For GeSn3O8 (Immm), the strain along [010] under uniaxial stress giving a volume per atom of 11.95 Å³ within 0.01 Å³ is sought through PBE calculations in Quantum ESPRESSO. We considered exclusively the values -1.5, -0.75, 0, +0.75 and +1.5 %.

A first calculation at 0 % returns 11.88 Å³.

Physical reasoning sets the next step: stretching a crystal usually gives it more volume. As the value is too low, the search continues at +0.75 % and obtains 11.95 Å³. The result agrees with the target of 11.95 Å³ within the tolerance, and the search is complete.